The search concerned Al2Ga2SbAs3 (R3m): at which thickness of a film with (11-20) faces would its ionisation energy be 5.3 eV, within 0.1 eV? It was carried out with PBE in Quantum ESPRESSO. Calculations could be performed at 4.2, 6.2, 8.3 and 10.4 Å, and at these settings alone.

Starting at 10.4 Å, the calculation gave 4.9 eV. The opening run sat at the limit of the available settings and fell short of the target. With every remaining setting lying on one side, 6.2 Å followed and gave 5.1 eV. Moving further in the same direction, to 4.2 Å, gave 5.3 eV, since the last step had not gone far enough. With this value inside the tolerance, the search was complete after three runs.